# Setting the pressure to match a wanted lattice parameter a for HfSn3O8 (Cmmm)

At what pressure does HfSn3O8 (Cmmm) reach a lattice parameter a of 7.2465 Å, to within 0.0030 Å? To find out, we run PBEsol calculations in VASP at several settings. The set of settings that can be run is fixed to 0, 1.5, 3 and 4.5 GPa.

The first run, at 0 GPa, gives 7.2639 Å. Running 3 GPa next gives 7.2275 Å. This setting was chosen because the value was too high and pressure usually shortens the lattice parameters.

From the last two runs, a linear estimate lands at about 1.4 GPa. The closest setting we have is 1.5 GPa. There the value is 7.2455 Å. The result falls within the tolerance, which completes the search.